Calculations (PBE, the unnamed code) are used to find at which biaxial strain in the (001) plane the volume per atom of GaAlAs2 (P-4m2) equals 23.488 Å³, to within 0.020 Å³. Calculations can be carried out at -1.5, -1, -0.5 and 0 % and at no other settings.

The first run is made at −1 %. Result: 23.340 Å³.

The value so far is too low. Since stretching a crystal usually gives it more volume, the next setting was taken on the side this indicates: −0.5 %, which gave 23.474 Å³. This meets the target of 23.488 Å³ within the tolerance. No further runs were made.